# Lattice parameter a of NbMoSe4 (single layer) as a function of share of Se replaced by S: locating a target value

The aim is to find the share of Se replaced by S at which the lattice parameter a of NbMoSe4 (single layer) reaches 3.320 Å, to within 0.007 Å. This is answered with optB88-vdW calculations in CP2K 2026.2. Runs may be carried out at 0, 25, 50, 75 and 100 %, and at no other settings.

At 25 %, the starting point, the result is 3.388 Å. This is above the target, and a single run does not show which way to move, so a second run is made at 0 %. It gives 3.426 Å. Fitting a straight line to the last two results puts the target at roughly 70 %. The closest setting that can be used is 75 %, and it gives 3.319 Å. The target is reached to within tolerance, and the search ends.